## Screening crystals that contain arsenic by Debye temperature

The question is which of 13 crystals that contain arsenic comes within 20 K of a Debye temperature of 392 K. Calculations with PET-OMat-S in UPET check one candidate at a time.

The following list shows the mean atomic mass, known for all candidates.

| candidate | structure | mean atomic mass (u) |
|---|---|---|
| B12AsP | R3m | 16.8 |
| Al5GaAsPN4 | P3 | 30.5 |
| CdSnAs2 | I-42d | 95.2 |
| In5As3P2 | Imm2 | 86.1 |
| AlIn7AsN7 | Pm | 62.7 |
| NbAs | I4_1md | 83.9 |
| K4CuAs2 | R-3m | 52.8 |
| Zn2GeSnAs4 | Ama2 | 77.7 |
| Al3SbAs2 | Imm2 | 58.8 |
| Be2SiGeAs4 | I-4 | 52.3 |
| Al4SbAsP2 | R3m | 45.8 |
| AlGa4Sb2As3 | R3m | 77.4 |
| Al4GaInAs6 | C222 | 61.8 |

Among crystals that contain arsenic, earlier results show that a higher mean atomic mass mostly goes with a lower Debye temperature. This guides the choice.

The first candidate is In5As3P2, with a Debye temperature of 257 K. The value is too low. Next comes Zn2GeSnAs4, with a lower mean atomic mass of 77.7 u, and it gives 269 K. Since the value is too low, we choose AlIn7AsN7, whose mean atomic mass is lower at 62.7 u. Its result is 350 K. By a straight line through the last two results, the target lies near a mean atomic mass of 54.9 u. Closest among those left is K4CuAs2 with 52.8 u, and it gives 178 K. Contrary to the guide, the result for K4CuAs2 drifts from the target. The mean atomic mass is only part of the picture. Since the value is too low, we choose Al5GaAsPN4, whose mean atomic mass is lower at 30.5 u. Its result is 614 K. The last two results, joined by a straight line, call for a mean atomic mass near 41.9 u. Among the candidates left, Al4SbAsP2 at 45.8 u comes nearest and gives 387 K. This crystal is the one the search looks for, and the search ends after six runs.